## Adjusting biaxial strain in the (100) plane to reach a set volume per atom for Mg2GeSnO6 (Cc)

Task: find the biaxial strain in the (100) plane at which the volume per atom of Mg2GeSnO6 (Cc) reaches 13.271 Å³, within 0.010 Å³. Calculations use MACE-MPA-0 in MACE. No settings other than 0, +0.5, +1 and +1.5 % can be run.

The first run, at +1 %, gives 13.356 Å³. Status: the value is too high. It is known that stretching a crystal usually gives it more volume. Setting +0.5 % lies on the side this indicates, and its result is 13.266 Å³. That meets the target of 13.271 Å³ within the set tolerance, so no further runs are needed.